To find which of 15 crystals of space group R3m reaches a maximum zone-centre phonon frequency without LO shift of 803.0 cm⁻¹ within 20.0 cm⁻¹, the candidates are calculated in turn with r2SCAN in the unnamed plane-wave code. Previous calculations have determined the mean nearest-neighbour distance of each candidate. These values are collected in the table below.

```
candidate   mean nearest-neighbour distance (Å)
RbKNb2O6                                   2.07
HfSiC2                                     1.97
Al2SbP                                     2.45
GaInSb2                                    2.70
Al3In2AsP4                                 2.41
B5SbAs3P                                   2.05
GaInSbN                                    2.19
AlBAs2                                     2.18
AlInSbN                                    2.16
Ga3In2P5                                   2.41
Ga4In3Sb7                                  2.70
Al2Ga3N5                                   1.91
Mg2TeSe                                    2.63
CdZnS2                                     2.40
Zn3Cd2SeS4                                 2.39
```

For crystals of space group R3m, earlier results indicate that the maximum zone-centre phonon frequency without LO shift is mostly lower where the mean nearest-neighbour distance is larger. The search uses this to decide which candidate to try. The first calculation is for Ga3In2P5. Its maximum zone-centre phonon frequency without LO shift comes out as 380.0 cm⁻¹. The last result falls short of the target, so Al2Ga3N5 is calculated next, with a smaller mean nearest-neighbour distance of 1.91 Å. It gives 831.4 cm⁻¹. The last two results, joined by a straight line, meet the target at a mean nearest-neighbour distance of about 1.94 Å. Of the remaining crystals, HfSiC2 (1.97 Å) is closest. It gives 789.0 cm⁻¹. This value matches 803.0 cm⁻¹ within the tolerance, so this crystal is the one that was looked for.